**Which pressure gives NiIrRu2 (P2/m) the lattice parameter c I wanted**

Here the goal is a lattice parameter c of 4.453 Å for NiIrRu2 (P2/m), to within 0.004 Å, by adjusting the pressure. I did the calculations with LDA in SIESTA. Runs are only possible at 0, 5, 10 and 20 GPa, so I'll stick to those.

I started at 0 GPa and got 4.533 Å. The result so far is too high, and pressure usually shortens the lattice parameters. That points to 10 GPa, and the run there gave 4.493 Å. A linear estimate from the last two runs gives roughly 20.0 GPa, so the next run was at 20 GPa, the closest I can do, with 4.455 Å. That falls inside the tolerance, and the search took three runs in total.